The aim is to find, among 16 crystals that contain silicon, one whose density of states near the Fermi level is 0.51 states/eV per atom within 0.02 states/eV per atom. Candidates are done one at a time, with TPSS in Quantum ESPRESSO 7.5. The structures were relaxed with r2SCAN before these calculations. For all candidates the mean atomic mass is known in advance.

```
candidate   structure  mean atomic mass (u)
TiSi             Pnma                    38
Ni3PdSi4           Pm                    49
Si3C             P3m1                    24
Si7C               Pm                    26
CaSi2        fluorite                    32
Ti2PdSi2       P4/mbm                    52
SiC           WC type                    20
Ti2RuSi2       P4/mbm                    51
Co2NiSi6        P-3m1                    38
HfPtSi2        Pmc2_1                   107
ZrTi2MoSi4       C2/m                    49
ZrTiSi2        Pmc2_1                    49
WSi2         fluorite                    80
CaSi2            R-3m                    32
Ti2IrSi2       P4/mbm                    69
Mo2Si           P-62m                    73
```

Earlier results for crystals that contain silicon show that a higher mean atomic mass mostly goes with a higher density of states near the Fermi level. This guides the choice among the candidates.

The search starts with Co2NiSi6, whose density of states near the Fermi level is 0.22 states/eV per atom. This is below the target. A candidate with a higher mean atomic mass is needed, and Mo2Si (73 u) is chosen. It gives 0.61 states/eV per atom. A straight line through the last two results reaches the target at a mean atomic mass near 64 u. The closest candidate still left is Ti2IrSi2 (69 u), which gives 0.51 states/eV per atom. This is the crystal that was sought. The search ends.